Adjusting strain along [100] under uniaxial stress to reach a set uniaxial stress in Sr2H2BrCl (P4mm)

The aim was to find the strain along [100] under uniaxial stress at which the uniaxial stress of Sr2H2BrCl (P4mm) reached 0.742 GPa, within 0.090 GPa. Calculations with PBEsol in GPAW 26.7.0 were used to answer this. The set of settings at which runs could be made was restricted to -1.6, -0.8, +0.8 and +1.6 %.

At −1.6 %, the first run gave −0.989 GPa. The current value was too low, and more stretching needs more tensile stress. Accordingly, −0.8 % was chosen as the next setting. Its run gave −0.492 GPa. The change was in the right direction but too small. A run further on, at +1.6 %, gave 0.906 GPa. Since the target fell between the values at −0.8 % and +1.6 %, +0.8 % was chosen next. It gave 0.457 GPa. The workflow stopped without success. Neither +0.8 % nor +1.6 %, adjacent among the available settings, gave a result within the tolerance, although the target of 0.742 GPa lay between them. +1.6 % was the closer, giving 0.906 GPa. A linear estimate put the matching setting at about +1.31 %.